We sought the biaxial strain in the (001) plane at which the band gap of K2TaNbO6 (P4/mmm) reached 1.34 eV to within 0.01 eV, using PBE calculations in CP2K. Only the settings -1, 0, +1 and +2 % were accessible to the calculations.

We started at 0 %, which gave 1.39 eV.

The result exceeded the target. To find the direction, a second run followed at +1 %, which gave 1.34 eV.

It was within the tolerance, so the search stopped there.